The question is which biaxial strain in the (10-10) plane brings the volume per atom of Si (P6_3/mmc) to 20.20 Å³, within 0.03 Å³. It is answered by PBE calculations carried out with Quantum ESPRESSO 7.5. Runs are available at -1, -0.5, 0, +0.5 and +1 % and at no intermediate or further settings.

The first run, at 0 %, gives 20.42 Å³. So far the result is too high. From physics, stretching a crystal usually gives it more volume. Accordingly, -1 % was run next, and it gave 20.10 Å³.

A linear estimate from the last two results gives about -0.69 %. The closest setting that can be used is -0.5 %, and it gives 20.26 Å³. The results for the neighbouring settings -1 % and -0.5 % enclose 20.20 Å³, but both miss it by more than the tolerance. The search therefore finds no suitable setting. The closest value is 20.26 Å³ for -0.5 %, and a straight line between the two results gives about -0.69 %.